Screening crystals of space group Cm that contain nitrogen by band gap

Calculations with GLLB-SC in GPAW are run on 15 crystals of space group Cm that contain nitrogen, one after the other, until one has a band gap of 1.45 eV within 0.10 eV. All structures had first been relaxed using PBE. For each candidate, the mean atomic mass is known in advance. The values are:

```
candidate    mean atomic mass (u)
GaAlN2                      31.18
AlGa7N8                     39.19
YAl2N3                      30.82
ScAl2GaN4                   28.08
Ga2B3As2N3                  36.37
Sc2AlGaB2N6                 24.36
Al2Ga3InN6                  38.50
AlB2N3                      15.10
Al2GaInN4                   36.82
AlGa2In3N6                  49.58
ScAlGaInN4                  39.06
Ga3InN4                     47.50
HfGePb2N4                   90.19
AlGa3In2N6                  45.82
Al2InN3                     35.13
```

The choice is guided by earlier results for crystals of space group Cm that contain nitrogen. In these, the band gap is mostly smaller where the mean atomic mass is higher. A first calculation on AlGa3In2N6 gives 1.98 eV. The result exceeds the target. We move to Ga3InN4, with a higher mean atomic mass of 47.50 u, and get 1.75 eV. To bring the value down, a crystal with a higher mean atomic mass is chosen. This is AlGa2In3N6 (49.58 u), which gives 1.39 eV. This crystal matches the target. No further candidates are needed.